At what biaxial strain in the (001) plane does Ta2VMoO8 (Cm) get a density of 6.26 g/cm³, within 0.01 g/cm³? Calculations with PET-OMat-S in UPET 0.3.1 answer that. Settings other than -1, -0.5, 0, +0.5 and +1 % could not be run, so only those values are covered.

The first run, at 0 %, gives 6.35 g/cm³. Here the physics helps: stretching a crystal usually lowers its density. With the current value too high, the search moves to +0.5 %, giving 6.31 g/cm³. Based on a straight line through the previous two runs, about +1.12 % should do it. Running at +1 %, the nearest option, gives 6.26 g/cm³. Close enough: the result is within tolerance, and three runs were needed in total.